## What biaxial strain in the (0001) plane brings the maximum zone-centre phonon frequency without LO shift of ZrTe2 (CdI2 type) to a target value

To find the biaxial strain in the (0001) plane at which the maximum zone-centre phonon frequency without LO shift of ZrTe2 (CdI2 type) comes to 218 cm⁻¹ (within 1 cm⁻¹), I ran PBE+D3(BJ) calculations in GPAW. As for the grid, it covers 0, +1, +2 and +3 % and nothing in between, since no other settings could be run.

Starting at 0 %, the result is 226 cm⁻¹. With the first run at the end of the range already too high, the search could only move one way. Running +2 % gave 218 cm⁻¹. That is within tolerance of the target, so the search stops here.